At which biaxial strain in the (110) plane does the density of Sr2TiRuO6 (I4/m) reach 5.850 g/cm³, within 0.010 g/cm³? PBE calculations in Quantum ESPRESSO answer this. No setting other than -3, -2, -1 and 0 % can be run.

The first run, at 0 %, gives 5.702 g/cm³. So far the result is too low. Because stretching a crystal usually lowers its density, the search moves to −1 %. The result there is 5.779 g/cm³. By a linear estimate the target lies at about −1.9 %. The run at −2 %, the nearest setting, gives 5.855 g/cm³. This matches the target within the tolerance. The search ends here, after three runs.